At which share of Sn replaced by Ge does the shear modulus of SiSn (zinc blende) come to 45.5 GPa, within 1.0 GPa? Calculations with PBEsol, run in VASP 6.6.1, are used to answer this. Runs are restricted to the settings 0, 25, 50, 75 and 100 %.

The search begins at 25 %, which gives 40.9 GPa. The result falls short of the target. To learn the direction, a second run is made at 75 %. It gives 50.4 GPa. A linear estimate from the last two runs puts the target near 49 %. The closest setting available is 50 %, which gives 45.4 GPa. The target of 45.5 GPa is met within the tolerance. The search is complete after three runs.